### Picking a crystal by its minimum direct gap among crystals that contain sulfur

We search 9 crystals that contain sulfur for a minimum direct gap of 1.618 eV, within 0.070 eV, calculating one candidate after another with HSE06@PBE in GPAW. Before these calculations, the structures had been relaxed with PBE.

Listed below is the known mean atomic mass for each of the candidates.

```json
[
  {"candidate": "NaSbSeS (R3m)", "mean atomic mass (u)": 63.95},
  {"candidate": "Cd2HgS3 (Imm2)", "mean atomic mass (u)": 86.93},
  {"candidate": "HgPbS2 (P3m1)", "mean atomic mass (u)": 117.98},
  {"candidate": "MgS (zinc blende)", "mean atomic mass (u)": 28.18},
  {"candidate": "GaIn3S6 (R3)", "mean atomic mass (u)": 60.65},
  {"candidate": "K5LiS6 (Amm2)", "mean atomic mass (u)": 32.90},
  {"candidate": "Pb8Te3Se3S2 (Pmm2)", "mean atomic mass (u)": 146.34},
  {"candidate": "BaSeS (Cc)", "mean atomic mass (u)": 82.79},
  {"candidate": "Al3GaS6 (R3)", "mean atomic mass (u)": 34.30}
]
```

We can use what is known for crystals that contain sulfur. In earlier results, those with a higher mean atomic mass mostly had a smaller minimum direct gap, so that is how we pick.

For MgS, the first candidate, the minimum direct gap is 4.363 eV.

Above the target, so a higher mean atomic mass is next: HgPbS2 with 117.98 u. Result: 1.614 eV.

That matches the target 1.618 eV within the tolerance, so this is the crystal we wanted.